The objective is a minimum direct gap of 1.88 eV for SnSiO4 (Cmmm), to within 0.02 eV, by adjusting the biaxial strain in the (010) plane. Each run is a PBE calculation in GPAW. Only the following settings can be evaluated: 0, +0.5, +1 and +1.5 %.

At +0.5 %, the initial run gives 1.76 eV. Since the result falls short of the target and the direction is not yet known, a further run is made at +1 %, giving 1.64 eV. A linear estimate from the last two runs places the target near 0.00 %. The run is therefore made at 0 %, the closest available setting, and gives 1.88 eV. This is within the tolerance of the target, and the search ends.